# C-axis thermal expansion coefficient at 300 K of AlN (wurtzite) as a function of pressure

The task is to find the pressure at which the c-axis thermal expansion coefficient at 300 K of AlN (wurtzite) reaches 2.5 ×10⁻⁶/K, within 0.1 ×10⁻⁶/K. PBEsol calculations in VASP provide the answer. We can run calculations only at 0, 5, 10, 15 and 20 GPa.

The first run, at 10 GPa, gives 1.5 ×10⁻⁶/K.
That lies below the target. One run cannot show which way to move, so the next run goes to 20 GPa and gives 0.7 ×10⁻⁶/K.
A linear estimate from the last two results points to roughly −2.5 GPa, so the next run goes to 0 GPa, the closest available setting, and returns 2.5 ×10⁻⁶/K.
This is close enough to 2.5 ×10⁻⁶/K to meet the tolerance, so no further runs follow.